At which biaxial strain in the plane normal to [001] does HfS2 (CdI2 type) reach a pressure of −1.10 GPa, within 0.20 GPa? We answer this with PBEsol calculations in the unnamed code. Any run has to use one of -3, -2, -1.5, -1, +0.5, +1, +2 and +3 %.

We start at −1 % and obtain 1.23 GPa. The value so far is too high. Since stretching a crystal lowers the pressure in it, the next run uses +2 %, which gives −2.19 GPa. Linearly, the last two runs point to about +1.04 %. Running at +1 %, the nearest available, yields −1.14 GPa. The target of −1.10 GPa is thus met within the tolerance after three runs.